Among 13 crystals that contain sodium, we look for one whose formation energy comes to −1.660 eV/atom, allowing 0.090 eV/atom. The formation energy is obtained with MACE-MPA-0 in MACE, candidate by candidate.

Values of the volume per atom, known from earlier calculations, are available for all candidates and are gathered below.

```
candidate,volume per atom (Å³)
CsNa3 (P4/mmm),53.1
Na2PtH4 (I4/mmm),13.5
NaScZr2O6 (Fm-3m),14.2
NaInO (P4_222),22.1
Na3SbO4 (P-43n),15.6
NaLuO2 (I4_1/amd),13.0
NaInO (P4/mmm),16.7
Na2LiTlTe3 (P4/mmm),35.0
Na2GeS3 (Cmc2_1),25.7
Na2SeO (P31m),20.3
NaW2S4 (P2/m),19.1
NaZrTiBiO6 (Cm),17.0
Na3Al2AgB2S8 (C2),19.6
```

Among crystals that contain sodium, a larger volume per atom has mostly gone together with a higher formation energy in earlier results, and the search makes use of this.

For NaW2S4, the first candidate, the calculation gives −0.633 eV/atom. This is too high, so a crystal with a smaller volume per atom comes next: NaLuO2, with 13.0 Å³. It gives −3.008 eV/atom. The linear estimate from the last two results is a volume per atom of about 16.5 Å³. Closest to this among those left is NaInO (P4/mmm) at 16.7 Å³, giving −1.046 eV/atom. A straight line through the last two results puts the target at a volume per atom of about 15.5 Å³. Of the crystals left, Na3SbO4 comes nearest, at 15.6 Å³, and gives −1.689 eV/atom. Here the target of −1.660 eV/atom is met, and the crystal in question has been found after four runs.